## Which of the crystals that contain aluminium reaches the wanted effective hole mass?

Which of 12 crystals that contain aluminium has an effective hole mass of 0.382 mₑ, within 0.040 mₑ? We calculate the effective hole mass one candidate at a time with PBE+D3(BJ) in CP2K 2026.2. All structures have already been relaxed with PBEsol, and we use them as they are.

Earlier calculations give the minimum direct gap for each candidate, as the table lists.

| candidate | minimum direct gap (eV) |
|---|---|
| Al2GaB3N6 (Cm) | 4.20 |
| Al4InP5 (R3m) | 2.05 |
| AlGaAg2O4 (C2/m) | 1.22 |
| MgAl2O4 (spinel) | 5.26 |
| Al2B2PN3 (Pm) | 1.64 |
| AlN (wurtzite) | 4.19 |
| AlGaAsP (Pmc2_1) | 1.30 |
| AlGaInP3 (P3m1) | 1.22 |
| Al2GaIn2P5 (Cm) | 1.67 |
| AlIn5As3P3 (P3m1) | 0.35 |
| AlGa2As2P (Pm) | 1.15 |
| AlGaInP3 (Cm) | 1.69 |

Earlier results for crystals that contain aluminium show that those with a larger minimum direct gap mostly have a larger effective hole mass, and this guides the choice. The search begins with MgAl2O4. Its effective hole mass is 2.292 mₑ. Too high. We therefore turn to AlIn5As3P3, whose minimum direct gap is smaller at 0.35 eV, and obtain 0.086 mₑ. By linear estimate from the last two results, the target lies near a minimum direct gap of 1.01 eV. The closest remaining candidate, AlGa2As2P at 1.15 eV, gives 0.162 mₑ. The last value lies below the target, so the next candidate needs a larger minimum direct gap. We choose AlGaInP3 (Cm) (1.69 eV), which gives 0.249 mₑ. The linear estimate through the last two points is a minimum direct gap of 2.52 eV. The nearest candidate still open is Al4InP5, with 2.05 eV. The result is 0.387 mₑ. The result identifies this crystal as the one sought, which completes the search.